Search over pressure for a target lattice parameter a in BaMoO4 (I4_1/a)

Calculations with PBEsol in GPAW 26.7.0 were run to find the pressure that brings the lattice parameter a of BaMoO4 (I4_1/a) to 5.46 Å, within 0.01 Å. For this search, the permitted settings are 0, 3, 6 and 12 GPa and no others.

A first run at 0 GPa results in 5.58 Å.

So far the value is too high. Since pressure usually shortens the lattice parameters, the next setting lies on the side that corrects this, and 3 GPa gives 5.51 Å.

Drawing a straight line through the last two results puts the target near 5.1 GPa, so the next run is at 6 GPa. It gives 5.46 Å.

That is close enough to 5.46 Å, so the search stops after three runs.